Finding a crystal with a given minimum direct gap among crystals of four elements

Using rVV10 in Quantum ESPRESSO, we look through 16 crystals of four elements one by one for a minimum direct gap of 1.4 eV, within 0.1 eV.

The mean nearest-neighbour distance of each candidate is already known from earlier calculations and is listed below.

```
candidate           mean nearest-neighbour distance (Å)
PbAs2Te2Se2 (R-3m)                                 2.91
AlB2PN2 (Cm)                                       1.61
PH13C16O2 (P-1)                                    1.20
ScGe2SbSe5 (P3m1)                                  2.77
InB2PN2 (Cm)                                       1.65
ScPbPI2 (P-6m2)                                    2.98
Al2GaInN4 (P-42m)                                  1.97
BaSrTi2O6 (Fm-3m)                                  2.16
H3C8N2O2 (P2_1)                                    1.22
LaBi2ClO4 (P4/mmm)                                 2.45
SnBiSbS4 (R3m)                                     2.82
ScAl2InN4 (P-42m)                                  1.99
Ca2GeSnF8 (P4mm)                                   2.19
Al4TeSeS2 (P3m1)                                   2.47
Ge3SnTe2Se2 (Pm)                                   2.74
PbAs2Te2S2 (R-3m)                                  2.85
```

Earlier results for crystals of four elements show that those with a larger mean nearest-neighbour distance mostly have a smaller minimum direct gap, which guides the choice. The first candidate is ScAl2InN4, and its minimum direct gap comes out as 2.4 eV. The result is too high. Choosing a larger mean nearest-neighbour distance, we take Ge3SnTe2Se2, whose mean nearest-neighbour distance is 2.74 Å, and get 0.6 eV. From a straight line through the last two results, the mean nearest-neighbour distance we want is about 2.41 Å. The nearest remaining candidate is LaBi2ClO4 (2.45 Å), giving 1.4 eV. With 1.4 eV, LaBi2ClO4 meets the target of 1.4 eV, after three runs in total.